### Minimum direct gap of LaZnAgAs2 (P3m1) as a function of shear strain between [1-100] and [0001], and where it meets the target

For LaZnAgAs2 (P3m1), the aim is to find the shear strain between [1-100] and [0001] at which the minimum direct gap becomes 0.365 eV, within 0.009 eV. This was done with TPSS, using VASP. The crystal structures were relaxed beforehand with a different method, PBEsol. Keep in mind that we can run it at 0, +1.8, +3.6 and +5.4 %, and at no other setting.

Starting at 0 %, the result was 0.324 eV.

Next comes +1.8 %, with a result of 0.360 eV. The reason for this choice is that the first run, at an end of the available settings, gave a value that was too low, which leaves only one side open.

That meets the target within the tolerance, so there was no need to go further. In all, the search used two runs.